Finding the biaxial strain in the plane normal to [001] that gives BN (P6_3/mmc) a chosen minimum direct gap

The biaxial strain in the plane normal to [001] is adjusted until the minimum direct gap of BN (P6_3/mmc) lies within 0.03 eV of 4.83 eV. Each run uses PBEsol as implemented in the unnamed code. Only the settings -4.27, -1.83, -0.31, 0 and +3.26 % are accessible in the calculations.

The initial setting is -1.83 %. It gives 4.63 eV. Since the value is too low and one run gives no direction, the next run is at -4.27 %. It yields 4.83 eV. The result meets the target of 4.83 eV within the tolerance. No further run is needed, and the search ends after two runs.